Tuning the band gap of AlN (zinc blende) through the share of Al replaced by In

The band gap of AlN (zinc blende) depends on the share of Al replaced by In. We look for the share of Al replaced by In that gives 1.4 eV, within 0.2 eV. For this we run HSEsol calculations in VASP. Structure relaxation was done separately, with r2SCAN. Settings in between cannot be run. The allowed settings are 0, 25, 50, 75 and 100 %.

The first run is at 25 %. It gives 3.7 eV. Too high so far. A single run cannot show the direction. We therefore try 0 %, which gives 4.5 eV. A linear estimate from the last two runs points to about 97 %. We take the nearest setting, 100 %. The result is 0.4 eV. A straight line through the last two runs reaches the target at about 76 %. The nearest available setting is 75 %. It gives 1.5 eV. The result agrees with 1.4 eV within the tolerance. The search ends after four runs.